**Finding a crystal with a given bulk modulus among crystals that contain phosphorus**

Target: a bulk modulus of 43.1 GPa, within 2.0 GPa, from a pool of 12 crystals that contain phosphorus. Each run covers one candidate, using MACE-MPA-0+D3(BJ) in MACE.

Earlier calculations give the mean nearest-neighbour distance of each candidate, listed below.

| candidate | structure | mean nearest-neighbour distance (Å) |
|---|---|---|
| ZnCdP2O7 | C2 | 1.65 |
| Al5SbAs2P2 | R3m | 2.41 |
| Li6AsPO8 | Pm | 1.75 |
| Al4SbAsP2 | R3m | 2.40 |
| AgBiPI | R3m | 2.81 |
| AlIn5P2N4 | Cm | 2.15 |
| Zn2Sn2AsP3 | C2 | 2.42 |
| Al2GaAs2P | Cm | 2.39 |
| Ga5SbAs2P2 | R3m | 2.41 |
| In2SbP | P-4m2 | 2.65 |
| In5SbAs2P2 | R3m | 2.61 |
| Ga4InAs2P3 | R3m | 2.41 |

Earlier results for crystals that contain phosphorus show that those with a larger mean nearest-neighbour distance mostly have a lower bulk modulus. This guides the choice of candidates. First up is Al2GaAs2P: 88.7 GPa. With the result too high, we turn to AgBiPI, which has a larger mean nearest-neighbour distance (2.81 Å). Result: 42.1 GPa. That matches the target of 43.1 GPa, and the search among crystals stops here.